### Which pressure brings Nb3WO8 (Cmmm) to the wanted change in volume per atom

At which pressure does Nb3WO8 (Cmmm) reach a change in volume per atom of -2.839 %, within 0.200 %? I worked this out with PET-MAD-S 1.6 calculations in UPET 0.3.1. Only 3, 6, 9 and 12 GPa are available as settings for these runs.

Starting at 12 GPa, the calculation gave -4.389 %. After the first result came back too low at an end of the range, the search could only go one way. 9 GPa was next in line and returned -3.410 %. Drawing a straight line through the last two results puts the target near 7.3 GPa, so I went to the closest setting, 6 GPa, and got -2.357 %. Neither of the adjacent settings 6 GPa and 9 GPa gets within the tolerance, although -2.839 % lies between what they give. The best of them is 6 GPa, with -2.357 %. By linear interpolation the target would be reached at about 7.4 GPa, which is not one of the available settings.

I have put every run mentioned above into the table below, listed in the order they were carried out.

| pressure (GPa) | change in volume (%) |
|---|---|
| 12 | -4.389 |
| 9 | -3.410 |
| 6 | -2.357 |